Task: find which of 17 crystals that contain gold has a Debye temperature of 254.71 K within 9.00 K, calculating the Debye temperature with PBE in VASP 6.6.1 for one candidate at a time. From earlier calculations, the candidates have the following mean nearest-neighbour distances.

| candidate | structure | mean nearest-neighbour distance (Å) |
|---|---|---|
| Zn3Au | Cu3Au type | 2.8007 |
| In3Au | P4/mmm | 3.0894 |
| AlInAu | half-Heusler | 2.7570 |
| MgAuSn | half-Heusler | 2.8190 |
| AlAuS2 | P6_3/mmc | 2.3399 |
| CoAu | P4/mmm | 2.7321 |
| SrAu2 | P6/mmm | 2.9805 |
| KAuSeO6 | P312 | 1.9623 |
| AuPt | R-3m | 2.8481 |
| Na4Au2SbAs | Amm2 | 2.8345 |
| Al5AuS8 | F-43m | 2.3589 |
| Fe2CoAu | Pmmm | 2.4803 |
| Be5Au | F-43m | 2.2814 |
| AgAu | R-3m | 2.9234 |
| MnAu | CsCl type | 2.7700 |
| Ni3Au | Cu3Au type | 2.6157 |
| Nb6AuPt | Pm-3 | 2.6476 |

Earlier results for crystals that contain gold show that those with a larger mean nearest-neighbour distance mostly have a lower Debye temperature. This guides the choice.

1. The first candidate is AgAu, with a Debye temperature of 172.14 K.
2. Too low, hence AlInAu, with mean nearest-neighbour distance 2.7570 Å, which is smaller. It gives 197.08 K.
3. The last two results, joined by a straight line, point to a mean nearest-neighbour distance near 2.3725 Å. Al5AuS8, at 2.3589 Å, comes nearest and gives 378.96 K.
4. A straight line through the last two results puts the target at a mean nearest-neighbour distance of about 2.6309 Å. Nearest among those left is Ni3Au (2.6157 Å), which gives 336.59 K.
5. The result is too high. CoAu, with the larger mean nearest-neighbour distance of 2.7321 Å, follows and gives 260.64 K.

This matches 254.71 K within the tolerance, so this crystal is the one looked for.